### Search over biaxial strain in the (0001) plane for a given mean nearest-neighbour distance in Zn2In2O5 (P6_3/mmc)

For Zn2In2O5 (P6_3/mmc), the biaxial strain in the (0001) plane that gives a mean nearest-neighbour distance of 2.068 Å, within 0.001 Å, is sought here with MACE-MPA-0 in MACE. The accessible settings are limited to 0, +1, +2 and +3 %, and no intermediate values can be run.

At 0 %, the first run gives 2.045 Å.
Physically, stretching a crystal usually moves its atoms apart. The value so far being too low, the next run uses +1 % and produces 2.053 Å.
A straight line through the last two runs reaches the target at about +2.9 %. The nearest available setting is +3 %, which gives 2.068 Å.
This is within the tolerance of the target, and the search ends.